At which pressure does the Debye temperature of CaF2 (fluorite) reach 574.9 K, within 3.0 K? I ran PET-OMAD-S calculations in UPET to find out. The settings we could run are 0, 4, 8 and 16 GPa. Nothing in between was computed.

At 0 GPa the result is 511.4 K. First run: an extreme setting, and the value is too low. There is nothing further out in that direction, so the search moves the other way. 8 GPa gives 548.4 K.

The last two runs, joined by a straight line, hit the target at roughly 13.7 GPa. 16 GPa is the nearest setting I can use, and it gives 573.3 K. This one is inside the tolerance, and the search ends with three runs.